The question addressed was which of 11 crystals that contain zinc attains a maximum zone-centre phonon frequency without LO shift of 600 cm⁻¹, within 10 cm⁻¹. The maximum zone-centre phonon frequency without LO shift was calculated successively for single candidates, using MACE-MPA-0 with MACE. The table below gives the bulk modulus of each candidate, as obtained in earlier calculations.

```
candidate	structure	bulk modulus (GPa)
Zn4CdO5	Imm2	117.61
MgZn3Se4	Cm	52.70
ZnCd4O5	I4/m	129.20
Zn4Al7Ga	R3m	60.10
ZnBeS2	P-6m2	70.38
Zn2CdTe3	Imm2	41.66
Zn5Te4S	R3m	46.40
Mg2ZnBeTe4	R3m	45.94
ZnIn2SnO6	R3	139.87
SrZnO2	P4/mmm	107.20
Mn6Zn2BN	P4/mmm	137.98
```

In earlier results for crystals that contain zinc, candidates with a higher bulk modulus mostly showed a higher maximum zone-centre phonon frequency without LO shift as well. The search is directed accordingly. The first candidate was MgZn3Se4, for which a maximum zone-centre phonon frequency without LO shift of 278 cm⁻¹ was obtained. A result below the target was obtained, so ZnCd4O5 was selected, having a higher bulk modulus of 129.20 GPa. The calculation gave 404 cm⁻¹. Since the last result was too low, a candidate with a higher bulk modulus was taken. For ZnIn2SnO6 (139.87 GPa), 595 cm⁻¹ was obtained. The target of 600 cm⁻¹ is thus met within the tolerance, and the search is concluded after three runs.